Locating the pressure that yields a desired lattice parameter c for LiInO2 (I4_1/amd)

The aim is a lattice parameter c of 8.986 Å (tolerance 0.040 Å) for LiInO2 (I4_1/amd), to be reached by varying the pressure. Calculations use PET-MAD-S 1.6 in UPET. Runs can be carried out only at 0, 5, 10 and 20 GPa, with no intermediate settings.

We start at 0 GPa and obtain 9.353 Å. 5 GPa is chosen next because the value is too high and pressure usually shortens the lattice parameters. This run gives 8.982 Å. The search is complete after two runs, since this value matches the target within the tolerance. Linear interpolation places exactly 8.986 Å at roughly 4.95 GPa.